The target here is a transverse speed of sound of 2.477 km/s for ScZr3N (Cmcm), accepted within 0.030 km/s. Runs at different values of the share of Zr replaced by Hf are calculated with PET-OMat-S in UPET until one meets it. Calculations are possible at 0, 33.3, 66.7, 83.3 and 100 %. Settings in between these values are not covered.

The search starts at 83.3 %, where the result is 2.543 km/s. The value is too high. Since one run alone does not tell which direction lowers it, a second run follows at 66.7 %, giving 2.628 km/s. A linear estimate from the last two results places the target near 96 %. The next run is therefore at 100 %, the closest setting available, and it gives 2.470 km/s. With this result inside the tolerance, the workflow stops, having used three runs in total.